## Exercise: finding a wanted maximum zone-centre phonon frequency without LO shift among crystals of space group C2/m

Exercise: search 12 crystals of space group C2/m for a maximum zone-centre phonon frequency without LO shift of 334 cm⁻¹. The tolerance is 30 cm⁻¹. We calculate one candidate at a time with PBEsol in the unnamed code. For each candidate, the mean nearest-neighbour distance is known from earlier work. We list them here.

| candidate | mean nearest-neighbour distance (Å) |
|---|---|
| Sc4In3N7 | 2.231 |
| Ti2SiGe | 2.603 |
| Sr2MgB2S6 | 2.092 |
| Si3SnO8 | 1.806 |
| Y3Sc2GaN6 | 2.248 |
| Mg2SiGeO6 | 1.877 |
| ZrW3N4 | 2.111 |
| NiCuAg2Sn4 | 2.610 |
| Ti6C5 | 2.072 |
| Ta2I | 2.728 |
| Sr2MgB2Se6 | 2.218 |
| Ni3Sn4 | 2.570 |

Among crystals of space group C2/m, a larger mean nearest-neighbour distance mostly goes with a lower maximum zone-centre phonon frequency without LO shift. This is known from earlier results. It helps us choose the next candidate.

First we take Sr2MgB2Se6. Its maximum zone-centre phonon frequency without LO shift is 755 cm⁻¹. That value is too high. A larger mean nearest-neighbour distance should help, so we try Ta2I (2.728 Å). The result is 179 cm⁻¹. A linear estimate from the last two results suggests a mean nearest-neighbour distance of about 2.591 Å. Among those left, Ti2SiGe is nearest, at 2.603 Å. Its result is 351 cm⁻¹. That is close enough to 334 cm⁻¹. This crystal is our answer.